Calculations with PBEsol in ABINIT 10.8.3 are used to locate the biaxial strain in the (001) plane at which the volume per atom of ZrSi2 (Cmcm) reaches 16.21 Å³ to within 0.02 Å³. Runs are limited to -1, -0.5, 0, +0.5 and +1 %, and no intermediate settings are available.

The initial calculation at 0 % yields 16.31 Å³.

Physically, stretching a crystal usually gives it more volume. As the value so far is too high, the next run was made with -0.5 %, which yields 16.20 Å³.

The deviation from the target is now within the tolerance. In all, two runs were made.